# Finding the biaxial strain in the (11-20) plane that gives Zr4HfCN4 (R-3m) a chosen volume per atom

This section looks for the biaxial strain in the (11-20) plane at which Zr4HfCN4 (R-3m) has a volume per atom of 12.20 Å³. A deviation of 0.02 Å³ is allowed. The calculations use LDA in VASP. Runs are possible only at the following settings: 0, +1, +2 and +3 %.

The first run, at 0 %, gives 11.72 Å³. So far the result is too low. Since stretching a crystal usually gives it more volume, the next setting should be +2 %. The run with +2 % gives 12.04 Å³. A linear estimate from the last two runs puts the target near +3.0 %. The closest setting I can use is +3 %. The result there is 12.20 Å³. This value is close enough to 12.20 Å³. No further runs are needed.